**Zn2SeS (Pmn2_1): share of Zn replaced by Cd needed for a given band gap**

Goal: find the share of Zn replaced by Cd at which the band gap of Zn2SeS (Pmn2_1) reaches 2.672 eV, within 0.050 eV. Calculated with HSE06@PBE in GPAW 26.7.0. Geometry came from an earlier relaxation with PBEsol, not with the method used here. Settings are limited to 0, 25, 50, 75 and 100 %. Other values cannot be run.

Run 1, at 25 %, gives 2.397 eV.

Value too low so far. Direction unknown, so tried 50 %. Got 1.979 eV.

A line through the last two points hits the target near 9 %. Closest option is 0 %. Got 2.696 eV.

This is within the tolerance of the target. The search ends.